Target estimated Vickers hardness among crystals that contain indium

Among 14 crystals that contain indium, we search for one with an estimated Vickers hardness of 4.06 GPa, within 0.10 GPa. Candidates are calculated one at a time with PBEsol in VASP.

Each candidate's formation energy, as obtained in earlier calculations, is given in the table.

```json
[
  {"candidate": "In3BAs2P2", "structure": "Pmm2", "formation energy (eV/atom)": -0.0020},
  {"candidate": "Al2GaInN4", "structure": "P-42m", "formation energy (eV/atom)": -0.8618},
  {"candidate": "Al5InP6", "structure": "Pmm2", "formation energy (eV/atom)": -0.5060},
  {"candidate": "AlGa2In3Sb6", "structure": "C222", "formation energy (eV/atom)": -0.0827},
  {"candidate": "Al2GaIn3P6", "structure": "P3m1", "formation energy (eV/atom)": -0.3292},
  {"candidate": "InBAs2", "structure": "R3m", "formation energy (eV/atom)": 0.2675},
  {"candidate": "AlInSbAs", "structure": "P3m1", "formation energy (eV/atom)": -0.1682},
  {"candidate": "In4Sb3P", "structure": "Pmm2", "formation energy (eV/atom)": -0.0838},
  {"candidate": "Ga2InAs2P", "structure": "Imm2", "formation energy (eV/atom)": -0.2852},
  {"candidate": "In3BP4", "structure": "P-43m", "formation energy (eV/atom)": -0.0604},
  {"candidate": "Al4GaInAs6", "structure": "C222", "formation energy (eV/atom)": -0.3674},
  {"candidate": "In5As2P3", "structure": "R3m", "formation energy (eV/atom)": -0.1928},
  {"candidate": "In4SbP3", "structure": "R3m", "formation energy (eV/atom)": -0.1262},
  {"candidate": "Al2In2SbAs2P", "structure": "Amm2", "formation energy (eV/atom)": -0.2257}
]
```

Among crystals that contain indium, a higher formation energy has mostly gone with a lower estimated Vickers hardness in earlier results. The search uses this as a guide.

In5As2P3 comes first and gives 4.50 GPa. Too high, so we move to a higher formation energy: AlInSbAs, with -0.1682 eV/atom, gives 3.96 GPa. The result is within tolerance, and the search ends with this crystal after two runs.